At what share of Ni replaced by Co does FeNi6Pt (Fm-3m) arrive at a density of 11.31 g/cm³, give or take 0.02 g/cm³? The search below answers this with EAM calculations in LAMMPS. Because runs can only be performed at 0, 16.7, 50, 83.3 and 100 %, the question comes down to choosing among these settings.

Starting at 50 %, the calculation returns 11.17 g/cm³. The result lies below the target. To find out which way to go, a second run is made at 16.7 %, and it gives 11.26 g/cm³.

The direction was right and the distance too short. Going on to 0 % gives 11.31 g/cm³. With that, the target of 11.31 g/cm³ is met within the tolerance, and three runs turned out to be enough.